This search looks for the pressure that gives Ti4O5 (I4/m) a mean nearest-neighbour distance of 1.989 Å, within 0.003 Å. All runs use GFN1-xTB in tblite 0.8.0. The choice is limited to 0, 3, 6 and 12 GPa. Runs at other settings are not possible.

The search starts at 3 GPa, which gives 2.028 Å. The value so far is too high. It is known that pressure usually brings the atoms closer together. So the next setting is 12 GPa. It gives 1.988 Å. This lies within the tolerance. The search ends.